# How the density of states near the Fermi level of NbO2 (I4_1/amd) depends on share of Nb replaced by V: status of the search

The question for NbO2 (I4_1/amd) is at which share of Nb replaced by V its density of states near the Fermi level reaches 0.32 states/eV per atom, within 0.02 states/eV per atom. I am answering it with LDA calculations in VASP 6.6.1. Runs are possible only at 0, 25, 50, 75 and 100 %, so the answer has to come from these settings.

My first calculation was at 75 %. The result is 0.63 states/eV per atom. The value is too high so far. With only one point the direction is unknown, so next I calculated at 50 % and got 0.56 states/eV per atom.

I kept going in the same direction, to 25 %, since the last step was not large enough. This gave 0.31 states/eV per atom. This meets the target within the tolerance, so I concluded the search after three runs. Interpolated between my runs, a value of exactly 0.32 states/eV per atom corresponds to roughly 26.0 %.